**A search through crystals that contain barium for a given band gap**

This search aims to find which of 9 crystals that contain barium reaches a band gap of 3.133 eV, to within 0.100 eV. The calculations use OFR2 in VASP, one crystal after another.

Previous calculations supply the starting point here, namely the formation energy of each candidate:

```
candidate            formation energy (eV/atom)
Ba5Se4S (Immm)                            -2.23
Ba2TaAsO6 (Fm-3m)                         -2.58
Ba3CaRu2S9 (P-3m1)                        -1.19
BaIn2AuGe (I4mm)                          -0.58
BaMgGa3 (I-4m2)                           -0.44
BaNiIr2 (R3m)                             -0.16
Ba3CaRu2Se9 (P-3m1)                       -1.03
Ba2ScAl3O8 (P3)                           -3.12
Ba2TaAlO6 (Fm-3m)                         -3.15
```

For crystals that contain barium, previous calculations show that those with a higher formation energy usually have a smaller band gap, and the search makes use of this trend. To start with, BaIn2AuGe is calculated and gives 0.000 eV. Since the value is below the target, the search moves to a crystal with a lower formation energy, namely Ba2ScAl3O8 (-3.12 eV/atom), which gives 3.722 eV. On a linear estimate from the last two results, the target lies at a formation energy near -2.72 eV/atom. Ba2TaAsO6, with -2.58 eV/atom, is the closest of the remaining crystals and gives 2.253 eV. The search closes here with nothing found. The results so far, read together with the rule that guided each choice, place the wanted formation energy between -3.12 eV/atom and -2.58 eV/atom. No candidate left to try lies in that range, and the closest any result came was Ba2ScAl3O8's 3.722 eV.